For MgAl (P2/m), the question was at which share of Mg replaced by Li its distance to the site's neighbours would equal 3.052 Å, within 0.002 Å. It was answered with PET-OMAD-S calculations run in UPET 0.3.1. Runs were possible only at 0, 5.56, 8.33 and 16.67 %.

The first run, at 0 %, gave 3.087 Å.
Starting from an extreme setting gave a value that was too high. With every remaining setting on one side, 8.33 % was tried next, and the result was 3.061 Å.
Still short of the target, the search went further in the same direction, to 16.67 %. The value there was 3.053 Å.
That value was close enough to 3.052 Å, and the search stopped there, having taken three runs.